The task is to find, among 13 crystals of space group R-3 that contain oxygen, a crystal whose lattice parameter a is 5.343 Å to within 0.020 Å. Each candidate is calculated separately using SIESTA with AM05. The candidates are listed below with their known values of mean atomic mass.

| candidate | mean atomic mass (u) |
|---|---|
| CdGeO3 | 46.61 |
| CaSnO3 | 41.36 |
| Li2TaSbO6 | 41.26 |
| CdSnO3 | 55.82 |
| ZnSnO3 | 46.42 |
| Li2NbBiO6 | 41.18 |
| YAlO3 | 32.78 |
| La2O3 | 65.16 |
| ScInO3 | 41.55 |
| Lu2CdSiO6 | 58.64 |
| La2CdSiO6 | 51.43 |
| K2LiOs2O6 | 51.05 |
| Y2CdSiO6 | 41.43 |

Among crystals of space group R-3 that contain oxygen, earlier results show that a higher mean atomic mass mostly goes with a larger lattice parameter a. I let this guide which candidate to try.

I started with YAlO3. Its lattice parameter a comes out as 5.223 Å. Since the result is too low, I moved to Li2NbBiO6, whose mean atomic mass is higher at 41.18 u. The result is 5.267 Å. Drawing a straight line through the two latest results suggests a mean atomic mass of roughly 55.69 u. The closest remaining crystal is CdSnO3, at 55.82 u, which yields 5.530 Å. A straight line through the last two results puts the target at a mean atomic mass of about 45.41 u. Of the remaining candidates, ZnSnO3 comes nearest (46.42 u), and it gives 5.342 Å. This crystal meets the target of 5.343 Å, and I stopped the search here.